Finding the pressure that gives ZrCdBr2O2 (P4mm) a chosen lattice parameter c

At what pressure does the lattice parameter c of ZrCdBr2O2 (P4mm) come to 7.86 Å, within 0.03 Å? To answer this, we carried out r2SCAN+rVV10 calculations with the unnamed plane-wave code. The setting can take only the values 0, 1, 2 and 4 GPa, and no other values were available for the calculations.

We started at 0 GPa, which gives 8.39 Å. At this point the value is too high. It is known that pressure usually shortens the lattice parameters. Following this, we chose 1 GPa, which gives 8.21 Å. Fitting a straight line to the last two points gives an estimate of about 2.9 GPa. The next run is at the nearest available setting, 2 GPa, and gives 8.08 Å. A straight line through the last two runs reaches the target at about 3.7 GPa. The nearest available setting is 4 GPa, which gives 7.86 Å. This value is close enough to the target of 7.86 Å, and no further runs are needed.